Finding the strain along [010] under uniaxial stress that gives Fe2NiPt (P2/m) the volume per atom we want

We run the unnamed code with PBE on Fe2NiPt (P2/m) and change the strain along [010] under uniaxial stress until the volume per atom lands on 12.76 Å³, within 0.02 Å³. The runs are limited to -1.5, 0, +1.5 and +3 %, and nothing in between.

At 0 %, our first calculation gives 12.79 Å³. Right now we are too high. Here the physics helps: stretching a crystal usually gives it more volume. That points us to −1.5 %, which gives 12.71 Å³. The target of 12.76 Å³ falls between the results for −1.5 % and 0 %, two neighbouring settings, but neither result lands within the tolerance. The closer one is 0 %, at 12.79 Å³. If we draw a straight line between the two results, it reaches 12.76 Å³ at about −0.6 %.